For Sr2TiRuO6 (I4/m), the biaxial strain in the (100) plane is varied until the mean nearest-neighbour distance comes within 0.001 Å of 2.124 Å. All runs use PBE in VASP 6.6.1. Runs are available only at -0.5, 0, +0.5 and +1 %.

First run: 2.116 Å at -0.5 %.

So far the result is too low. Since stretching a crystal usually moves its atoms apart, the search moves to +0.5 %. The value there is 2.123 Å.

The result meets the target within the tolerance. No further runs are needed.